In this example, the shear strain between [001] and [110] is sought at which the minimum direct gap of BaSrHf2O6 (P4/mmm) reaches 4.238 eV, within 0.020 eV. The question is answered by calculations with r2SCAN in VASP. Runs are restricted to a fixed set of settings, namely 0, +2.25, +4.5 and +6.75 %.

At 0 %, the first run gives 4.525 eV.
The first run was made at an end of the range, and the value obtained was too high. Only the settings on one side therefore remain, so +2.25 % is tried next. It gives 4.391 eV.
By a linear estimate through the last two points, about +4.8 % would be needed. The run is therefore made at +4.5 %, the nearest available setting, and gives 4.238 eV.
The difference from the target, 4.238 eV, is now within the tolerance, so the search can be ended.